Finding a crystal with a set formation energy among crystals of space group R3

The task is to pick out, from 8 crystals of space group R3, a crystal whose formation energy is -2.5960 eV/atom within 0.1000 eV/atom. Candidates are run one after another with r2SCAN in the unnamed plane-wave code. The candidates and their mean nearest-neighbour distances, known from earlier runs:

| candidate | mean nearest-neighbour distance (Å) |
|---|---|
| Ge3Sn3P8 | 2.39 |
| AlGaO3 | 1.87 |
| Sc2AlN3 | 1.99 |
| AlB2N3 | 1.62 |
| Ge3Sn3N8 | 1.89 |
| Ge3Sn3As8 | 2.51 |
| LiTa2HO6 | 1.76 |
| Ni4Si3Sn | 2.35 |

Past results for crystals of space group R3: where the mean nearest-neighbour distance is larger, the formation energy is mostly higher too. Choosing candidates on that basis. Run 1: Ge3Sn3As8, with a formation energy of 0.1335 eV/atom. Too high, so next a crystal with a smaller mean nearest-neighbour distance: LiTa2HO6 (mean nearest-neighbour distance 1.76 Å), which gives -2.5089 eV/atom. This crystal meets the target of -2.5960 eV/atom. Search ended after two runs.